Selection from crystals that contain yttrium by longitudinal speed of sound

The aim is to find, among 11 crystals that contain yttrium, one with a longitudinal speed of sound of 6.58 km/s, within 0.10 km/s. Candidates are calculated one by one with PET-OMAD-S in UPET.

From earlier calculations, the volume per atom values are as follows.

```
candidate         volume per atom (Å³)
YGa5N6 (P-3m1)                   10.23
YScN2 (R3m)                      15.97
YTlS2 (R-3m)                     25.03
La2Y2Si3 (P-6m2)                 30.50
La3YAl8 (P-4m2)                  21.10
YSc3S4 (Pm-3m)                   17.98
YMg2PC (P4mm)                    17.78
Y3Sc2InP6 (P3m1)                 20.49
YN (rock salt)                   14.30
YScN2 (P3m1)                     15.06
LuYBiAs (R3m)                    26.29
```

Trend from earlier results, limited to crystals that contain yttrium: larger volume per atom, mostly lower longitudinal speed of sound. Candidates are picked accordingly. Starting with Y3Sc2InP6 gives a longitudinal speed of sound of 5.77 km/s. This is too low, so the next candidate has a smaller volume per atom: YMg2PC, with 17.78 Å³. It gives 6.59 km/s. This is the crystal that was looked for, after two runs.